The aim is to find, among 12 films that contain gallium, one with a surface energy of 1.0 J/m², to within 0.1 J/m². Candidates are calculated one after another with PBEsol, using VASP.

Here are the mean nearest-neighbour distances of all candidates, taken from earlier calculations.

```
candidate           crystal structure    film  mean nearest-neighbour distance (Å)
GaSiO3(11-20)                   P-31m   9.4 Å                                 1.77
GaIn4Sb2P3(11-20)                 R3m   8.5 Å                                 2.54
Ga3AsP2(010)                     Imm2   5.8 Å                                 2.36
Al3Ga2SbAs4(11-20)                R3m   6.1 Å                                 2.47
GaNi2As(010)                   Pmc2_1  11.4 Å                                 2.31
GaAs(110)                 zinc blende  16.1 Å                                 2.44
GaIn3P4(010)                       Cm  10.2 Å                                 2.44
GaIn3Bi4(001)                   I-42m   4.9 Å                                 2.98
GaIn2(001)                     I4/mmm   6.3 Å                                 3.06
Ga2In2As3P(010)                    Cm   4.1 Å                                 2.41
AlGa4Sb5(100)                    Imm2   8.7 Å                                 2.64
GaIn4As4P(11-20)                  R3m   8.4 Å                                 2.54
```

In previous results for films that contain gallium, the surface energy is mostly lower when the mean nearest-neighbour distance is larger. That trend guides which candidate to try.

The search begins with GaIn2(001), whose surface energy is 0.5 J/m². The value falls short, so the next choice is AlGa4Sb5(100), with a smaller mean nearest-neighbour distance of 2.64 Å. It comes out at 0.6 J/m². Too low, so a smaller mean nearest-neighbour distance is wanted next. Ga3AsP2(010), with 2.36 Å, gives 0.9 J/m². Since this lies within the tolerance, the search ends with this crystal.